This section describes a search for the strain along [001] under uniaxial stress that brings the volume per atom of TiPdSi2 (Pmc2_1) to 14.613 Å³, with a tolerance of 0.010 Å³. All runs use r2SCAN in the unnamed plane-wave code. Runs are restricted to the settings -3.6, -2.4, -1.2 and 0 %.

The first run is made at 0 % and gives 14.750 Å³. The value obtained so far is too high. Since stretching a crystal usually gives it more volume, the next run is made with -1.2 %, which gives 14.683 Å³. A straight line through the last two runs reaches the target at about -2.5 %. The nearest available setting, -2.4 %, is used next and gives 14.616 Å³. The target is thereby met within the tolerance, so no further runs are made.